Among 12 crystals of space group P-6m2, we look for one that reaches a mean nearest-neighbour distance of 2.74 Å, within 0.03 Å, calculating each candidate with r2SCAN+rVV10 in VASP 6.6.1.

We start from the mean atomic mass of each candidate, which the table gives:

| candidate | mean atomic mass (u) |
|---|---|
| GaInTeSe | 97.78 |
| ZrCrN2 | 42.81 |
| NbW2MoTe8 | 131.44 |
| TiPBr | 52.91 |
| HgSnSe2 | 119.31 |
| CdSnSe2 | 97.27 |
| ScPbPCl2 | 70.81 |
| WMoS4 | 68.01 |
| BP | 20.89 |
| BeAu2SiC2 | 75.84 |
| Al2Ru3 | 71.43 |
| ZnSnSe2 | 85.51 |

Earlier results for crystals of space group P-6m2 show that those with a higher mean atomic mass mostly have a larger mean nearest-neighbour distance, and this guides the choice of the next candidate.

The search starts with BP, whose mean nearest-neighbour distance comes out as 1.85 Å.

This is too low, so the next candidate has a higher mean atomic mass: HgSnSe2, with 119.31 u. It gives 2.67 Å.

A linear estimate gives a mean atomic mass of about 127.71 u. NbW2MoTe8 comes nearest among the remaining candidates, with 131.44 u, and its result is 2.74 Å.

The crystal thus fulfils the condition, and the search ends after three runs.